A minimum direct gap of 0.968 eV, with a tolerance of 0.060 eV, is to be found among 10 films that contain gallium. Each candidate is calculated separately with r2SCAN in the unnamed code.

Earlier calculations provide mean nearest-neighbour distance for all candidates, as summarised below.

```
candidate,crystal structure,film,mean nearest-neighbour distance (Å)
Ga2O3(010),Pbcn,10.0 Å,1.91
NbGaO4(100),I-4m2,7.6 Å,1.88
Ga6Sb2AsP3(100),C2,18.4 Å,2.42
GaInP2(11-20),P3m1,6.0 Å,2.38
Ga2AsP(11-20),R3m,9.8 Å,2.36
Sc3GaIn2N6(010),C2/m,14.4 Å,2.16
Al5GaN6(10-10),P31m,4.7 Å,1.82
Al4GaAs4P(11-20),R3m,8.0 Å,2.40
GaIn3Te4(100),I-42m,8.3 Å,2.85
AlGa4InN6(010),Cm,9.8 Å,1.90
```

Previous results on films that contain gallium were used as a guide. For these, a larger mean nearest-neighbour distance has mostly been accompanied by a smaller minimum direct gap.

GaIn3Te4(100) was calculated first and gives 0.864 eV.

Too low a value is obtained, so the search moves to a smaller mean nearest-neighbour distance. Ga6Sb2AsP3(100), at 2.42 Å, gives 0.996 eV.

This is therefore the crystal that was being looked for, with the target of 0.968 eV met within tolerance.